# Screening crystals that contain selenium by minimum optical phonon frequency

This page tracks a search among 9 crystals that contain selenium. The goal is a minimum optical phonon frequency of 74.1 cm⁻¹, give or take 2.0 cm⁻¹. Candidates are calculated one by one with PBE in Quantum ESPRESSO 7.5.

The mean atomic mass is already known for every candidate. It is listed below.

```
candidate,mean atomic mass (u)
ZnCd3Se4 (P-43m),90
Au2Se3 (Fdd2),126
Rb2Se (antifluorite),83
La2SeO2 (P-3m1),78
Ca3Se2S (P-6m2),52
Zn2Cd2TeSe3 (Pmm2),90
Mg2SeS (P3m1),40
Y2SeO2 (P-3m1),58
InCuSe2 (P3m1),84
```

In earlier results for crystals that contain selenium, candidates whose mean atomic mass is higher mostly have a minimum optical phonon frequency that is lower. We rely on this when choosing. Candidate 1 is La2SeO2. It gives 98.6 cm⁻¹. Since the value is too high, we look for a higher mean atomic mass. ZnCd3Se4 has 90 u. It gives 42.4 cm⁻¹. From a linear estimate, the target sits at a mean atomic mass of about 83 u. Rb2Se (83 u) is the closest candidate left. We get 74.7 cm⁻¹. The result is close enough to the target. So this crystal is the one we wanted.